At which strain along [111] under uniaxial stress does the mean nearest-neighbour distance of BeTe (zinc blende) reach 2.4303 Å, within 0.0004 Å? This is answered with PBEsol calculations in GPAW 26.7.0. The calculations are limited to -1, -0.5, 0, +0.5 and +1 %, and no other settings are possible.

Starting at -1 %, the value comes out as 2.4151 Å.

Current value: too low. Because stretching a crystal usually moves its atoms apart, the search moves toward 0 %. Result: 2.4290 Å.

The value came closer but is still short of the target, so we continue to +0.5 % and get 2.4301 Å.

The result falls within the tolerance. No further runs are needed.